One candidate at a time, PBE calculations in the unnamed plane-wave code give the density of 13 crystals of space group P-6m2 that contain oxygen until one reaches 6.5 g/cm³, within 0.1 g/cm³.

Known in advance, the mean atomic mass of each candidate is listed below:

| candidate | mean atomic mass (u) |
|---|---|
| GaInCu2O4 | 46.95 |
| ScAlBi2O6 | 58.59 |
| ScGaIn2O6 | 44.03 |
| ZnGa2PbO6 | 50.80 |
| KSrCO3F | 29.39 |
| Sc2ZnPbO6 | 45.85 |
| Li2GaInO4 | 32.80 |
| ZnIn2SiO6 | 41.91 |
| ZnIn2SnO6 | 50.97 |
| Al2TlCuO4 | 48.24 |
| NaAl2CuO4 | 25.56 |
| Ga2InCuO4 | 47.73 |
| Al2InCuO4 | 37.04 |

In earlier results on crystals of space group P-6m2 that contain oxygen, mean atomic masses and densities mostly rise together: a higher mean atomic mass, a higher density. That guides the choice.

To begin, Li2GaInO4 was calculated. It gives 4.3 g/cm³.

Below target, so ZnGa2PbO6 is chosen for its higher mean atomic mass of 50.80 u. It yields 6.7 g/cm³.

A straight line through the last two results puts the target at a mean atomic mass of about 49.30 u. Closest among those left is Al2TlCuO4 (48.24 u), which gives 6.8 g/cm³.

The result for Al2TlCuO4 moved away from the target, against the rule of thumb. Mean atomic mass is not all that counts. To bring the value down, the next candidate has a lower mean atomic mass: Sc2ZnPbO6 (45.85 u). It returns 5.9 g/cm³.

Linear estimate from the last two results: a mean atomic mass near 47.44 u. Of the remaining candidates, Ga2InCuO4, at 47.73 u, comes nearest. Result: 6.4 g/cm³.

That matches 6.5 g/cm³ within the tolerance, so this is the crystal.